For WMo3Te6S2 (Imm2), the biaxial strain in the (010) plane was sought at which the minimum direct gap equalled 0.558 eV to within 0.007 eV. The runs used rev-vdW-DF2 in VASP 6.6.1. Runs were possible only at the following settings: 0, +0.5, +1 and +1.5 %.

Starting at 0 %, the calculated value was 0.656 eV. A value that was too high came from the first run, which had used the setting at the end of the range. The search therefore continued with +1 % on the only side left, and this run gave 0.560 eV. The tolerance was met at this point, and the search ended.